We want the share of Br replaced by Cl at which CrBr3 (single layer) has a formation energy of −1.032 eV/atom. A tolerance of 0.030 eV/atom is allowed. The runs use PET-OMat-S in UPET. Runs are possible only at 0, 33.3, 50, 83.3 and 100 %.

The search begins at 100 %, where the value is −1.351 eV/atom. As the first run was made at an end of the range and fell short, there is just one direction left to explore. Trying 83.3 % gives −1.286 eV/atom. The linear estimate from the last two runs is about 18 %. We take 33.3 %, the closest available setting. The result is −1.096 eV/atom. The value moved the right way. It is still short of the target. At 0 %, further on, it is −0.971 eV/atom. Result: no setting works. 0 % and 33.3 % sit next to each other and bracket −1.032 eV/atom. Neither is close enough. The nearest is 0 % at −0.971 eV/atom. Interpolating linearly between them gives about 16 %.